### Searching crystals of space group P3m1 for a chosen density

The search ran over 12 crystals of space group P3m1, looking for a density of 7.42 g/cm³ within 0.10 g/cm³. Candidates were calculated one after another with optB88-vdW in CP2K. This was the mean atomic mass we already knew for each candidate:

\begin{tabular}{lr}
\hline
candidate & mean atomic mass (u) \\
\hline
MgZn3Te4 & 91 \\
GeSeS & 61 \\
NbWSe2S2 & 83 \\
ZrTeSe & 99 \\
TaNbTe2Se2 & 114 \\
TiTaCN & 64 \\
GeTeSe & 93 \\
Si3Pb2C5 & 56 \\
AlGaAsN & 46 \\
Si3Sn2C5 & 38 \\
Si3Ge2C5 & 29 \\
NbWSe3S & 91 \\
\hline
\end{tabular}

For crystals of space group P3m1, earlier results suggested that when the mean atomic mass was higher, the density was mostly higher too. That steered the choice.

We started with GeTeSe, which gave 5.93 g/cm³.

That was too low, so the next crystal had a higher mean atomic mass. It was TaNbTe2Se2, with 114 u, and it gave 7.37 g/cm³.

TaNbTe2Se2 came out at 7.37 g/cm³, which met the target of 7.42 g/cm³. It had taken two runs.